Target: a volume per atom of 21.331 Å³ for Si (C2/m), within 0.030 Å³. I vary the biaxial strain in the (001) plane and calculate with PBEsol, using GPAW 26.7.0. I have no settings other than -0.8, 0, +0.8 and +1.6 % to work with.

First run, at 0 %: 20.893 Å³.

So far the result is too low. I know that stretching a crystal usually gives it more volume. That points to +0.8 %, and there I got 21.118 Å³.

A linear estimate gives about +1.56 %. I take +1.6 %, the nearest setting, and get 21.343 Å³.

This result is within the tolerance, so no further runs are needed.